Suppose we need Si3N4 (P6_3/m) with a band gap of 4.141 eV, within 0.006 eV. Which pressure achieves this? Calculations with LDA in CP2K will tell. Calculations are available only at the following settings: 0, 2.5, 5 and 7.5 GPa.

Starting at 0 GPa, the calculation yields 4.121 eV. Our first choice was an extreme setting, and it produced a value that is too low. Only one side of the range is left to search. Running 2.5 GPa gives 4.153 eV. No setting meets the target of 4.141 eV. Its value falls between the results for 0 GPa and 2.5 GPa, which are neighbours, but both miss it. Of the two, 2.5 GPa comes closest at 4.153 eV, and linear interpolation places the target at about 1.6 GPa.